## Screening crystals of two elements for a specified volume per atom

The target is a volume per atom of 31.27 Å³, within 0.80 Å³, among 9 crystals of two elements. Calculations with PBEsol+D4 in VASP 6.6.1 were done for one candidate at a time.

The mean atomic mass of each candidate is already known and is listed in the table below.

```
candidate    structure  mean atomic mass (u)
WC             WC type                  97.9
PbS          rock salt                 119.6
BiTe         rock salt                 168.3
TlBr         CsCl type                 142.1
TiO2          P4_2/mnm                  26.6
InAs       zinc blende                  94.9
SnTe         CsCl type                 123.2
SiTe            P6/mmm                  77.8
ZnS             P6_3mc                  48.7
```

For crystals of two elements, earlier results suggest that a higher mean atomic mass usually goes with a larger volume per atom. This trend helped to decide which candidate to try next. The search started with ZnS, giving a volume per atom of 18.92 Å³. As this is too low, a crystal with a higher mean atomic mass was needed, and PbS, at 119.6 u, gives 25.17 Å³. The value is below the target, so the next candidate has a higher mean atomic mass. This is TlBr (142.1 u), which gives 31.46 Å³. This is close enough to 31.27 Å³ to meet the tolerance, so this crystal is the one that was wanted.